## Identification of a crystal with a given ionisation energy among films that contain silicon

The aim was to identify, among 8 films that contain silicon, a crystal whose ionisation energy equals 7.11 eV to within 0.09 eV. Calculations at the PBEsol+D3 level were run with SIESTA for one candidate at a time. The geometries used were obtained from a preceding relaxation with PBEsol. From earlier calculations, the following values of band gap are available for the candidates.

| candidate | crystal structure | film | band gap (eV) |
|---|---|---|---|
| Be3Si3SbP5(11-20) | – | 11 Å, Sb at the surface | 0.2 |
| Be3Si3AsP5(11-20) | – | 11 Å, As at the surface | 0.2 |
| SiO2(0001) | P3_221 | 7.3 Å | 3.7 |
| MgSiN2(100) | Pna2_1 | 10.6 Å | 2.3 |
| SiC(110) | zinc blende | 6.2 Å, H-capped | 2.4 |
| Si3N4(0001) | P6_3/m | 4.4 Å | 1.2 |
| SiGeO4(001) | P2_1/c | 9.4 Å | 2.5 |
| Si2GeN4(010) | P2_1/m | 4.4 Å | 0.7 |

The selection is guided by earlier results for films that contain silicon, in which a larger band gap mostly went with a higher ionisation energy.

1. The search was started with MgSiN2(100). Its ionisation energy was found to be 4.67 eV.
2. The value falls short of the target. Accordingly, SiO2(0001), whose band gap is larger at 3.7 eV, was calculated next and yielded 8.56 eV.
3. The value exceeds the target. Accordingly, SiC(110), whose band gap is smaller at 2.4 eV, was calculated next and yielded 5.18 eV.
4. Since the last result was too low, a candidate with a larger band gap was taken. For SiGeO4(001) (2.5 eV), 7.07 eV was obtained.

This crystal is therefore the one that was sought, and the search is ended.